We want to find the thickness of a film with (010) faces at which MgZn2O3 (Imm2) has a mean nearest-neighbour distance of 1.9435 Å, within 0.0030 Å. The runs are done with PBE in GPAW. Keep in mind that calculations are available only at 4.9, 9.8, 14.7 and 19.6 Å, so the answer has to be one of these settings.

The calculation at 19.6 Å comes out at 1.9683 Å.

Result of the first run, at an extreme setting: too high. Settings on one side are therefore excluded, and 9.8 Å is run next. It gives 1.9441 Å. The result lies within the tolerance, and we are done.